The question: at which biaxial strain in the (100) plane does the mean nearest-neighbour distance of MgZn3Cd2O6 (Cm) reach 2.039 Å, within 0.001 Å? We answer it with PW91 calculations in SIESTA. Runs are possible only at -2, -1, 0, +1 and +2 %.

Starting at -2 % gives 2.021 Å.

We try -1 % next, because the value is too low and stretching a crystal usually moves its atoms apart. The run gives 2.024 Å.

The value moved the right way. It is still short of the target. At 0 %, further on, it is 2.029 Å.

From the last two runs, a linear estimate gives about +2.0 %. The closest setting we can use is +2 %. This gives 2.039 Å.

This meets the target. At +2 %, the value is 2.039 Å. The search took four runs.